# Finding a suitable net spin moment per atom among films with (100) faces that contain carbon

The task was to find which of 8 films with (100) faces that contain carbon had a net spin moment per atom of 1.71 μB, within 0.05 μB. The net spin moment per atom was calculated with PBE in VASP 6.6.1 for one candidate at a time.

Before the search, the density of states near the Fermi level of each candidate was collected from earlier calculations:

```json
[
  {"candidate": "SrCo2SeC(100)", "crystal structure": "I4mm", "film": "5.4 Å", "DOS within 0.2 eV of the Fermi level (states/eV per atom)": 0.63},
  {"candidate": "NbCr3C4(100)", "crystal structure": "C2/m", "film": "4.8 Å", "DOS within 0.2 eV of the Fermi level (states/eV per atom)": 0.62},
  {"candidate": "Fe7Os2C3(100)", "crystal structure": "–", "film": "8 Å, Os at the surface", "DOS within 0.2 eV of the Fermi level (states/eV per atom)": 0.97},
  {"candidate": "TiTa3NbC5(100)", "crystal structure": "–", "film": "9 Å, Ti at the surface", "DOS within 0.2 eV of the Fermi level (states/eV per atom)": 0.37},
  {"candidate": "Fe7Ru2C3(100)", "crystal structure": "–", "film": "8 Å, Ru at the surface", "DOS within 0.2 eV of the Fermi level (states/eV per atom)": 0.92},
  {"candidate": "Fe3C(100)", "crystal structure": "Pnma", "film": "5.0 Å", "DOS within 0.2 eV of the Fermi level (states/eV per atom)": 0.86},
  {"candidate": "CrTeC(100)", "crystal structure": "Pmn2_1", "film": "5.1 Å", "DOS within 0.2 eV of the Fermi level (states/eV per atom)": 0.37},
  {"candidate": "Fe7Co2C3(100)", "crystal structure": "–", "film": "8 Å, Co at the surface", "DOS within 0.2 eV of the Fermi level (states/eV per atom)": 0.90}
]
```

The choice was guided by earlier results for films with (100) faces that contain carbon, in which a higher density of states near the Fermi level was mostly found together with a larger net spin moment per atom.

The first calculation was for CrTeC(100), and the result was 0.69 μB.

Because the result was too low, the search turned to a higher density of states near the Fermi level. Fe3C(100), with a density of states near the Fermi level of 0.86 states/eV per atom, gave 1.74 μB.

This crystal was therefore the one sought, found after two runs.